## Searching crystals that contain silver for a chosen density

Among 11 crystals that contain silver, we want one with a density of 5.8 g/cm³, give or take 0.3 g/cm³. The calculations use MACE-MPA-0 in MACE 0.3.16 and treat one candidate per run.

We already have the mean atomic mass for all candidates, as listed here.

| candidate | mean atomic mass (u) |
|---|---|
| InAg4Bi (P-6m2) | 125.88 |
| ScAgSe2 (I4_1/amd) | 77.69 |
| In3Ag2Au9Pd (P3m1) | 162.62 |
| NbAg3O4 (C2/c) | 60.06 |
| TiCo6AgC2 (P4/mmm) | 53.34 |
| In3CuAg2Au9 (P3m1) | 159.77 |
| La2CuAgAs4 (P-4m2) | 93.62 |
| Li7AgO4 (R-3m) | 18.37 |
| Mg2Cd2AgAu (P-6m2) | 96.38 |
| BaCuAgO2 (C2/c) | 68.15 |
| Co2AgMo (P4/mmm) | 80.42 |

Among crystals that contain silver, a higher mean atomic mass has mostly gone with a higher density in earlier results, and the search uses this to choose the next candidate.

We start with In3CuAg2Au9, which gives 12.6 g/cm³.

That is too high, so the next candidate has a lower mean atomic mass: NbAg3O4, with 60.06 u. It gives 6.0 g/cm³.

This crystal therefore meets the target of 5.8 g/cm³, and the search is complete after two runs.